The runs below seek the share of B replaced by C at which LuYIr6B4 (P6/mmm) has a density of states near the Fermi level of 0.474 states/eV per atom, within 0.006 states/eV per atom. All of them were carried out with PBE in GPAW 26.7.0. Because runs are possible only at 0, 25, 50, 75 and 100 %, any setting outside this list lies beyond what the data set can address.

A first calculation at 0 % returns 0.355 states/eV per atom. The search began at one end of the settings, where the result turned out too low. Only one direction was left open after that, and the following run, at 50 %, gave 0.380 states/eV per atom. That step moved toward the target without reaching it. Going further in the same direction, the run at 75 % gives 0.402 states/eV per atom. Moving in the same direction as before, since the previous step fell short, the next run at 100 % yields 0.477 states/eV per atom. This is within the tolerance of the target, so the search ended here after four runs.

All of the runs discussed so far are collected in the following table, in the order in which they were made.

```
share replaced (%)	DOS within 0.4 eV of the Fermi level (states/eV per atom)
0	0.355
50	0.380
75	0.402
100	0.477
```